This section searches for the thickness of a film with (10-11) faces that gives Te (P3_221) a mean nearest-neighbour distance of 2.877 Å, within 0.006 Å, using PBEsol in VASP. In this workflow the setting can take the values 5.3, 8.4, 11.6 and 14.8 Å and nothing in between.

We start at 5.3 Å and obtain 2.775 Å.

The first run used the setting at one end of the available range, and its result was too low. That leaves only the settings on one side, so the workflow moves on to 11.6 Å, which gives 2.874 Å. With that, the target is reached within the tolerance and the workflow stops.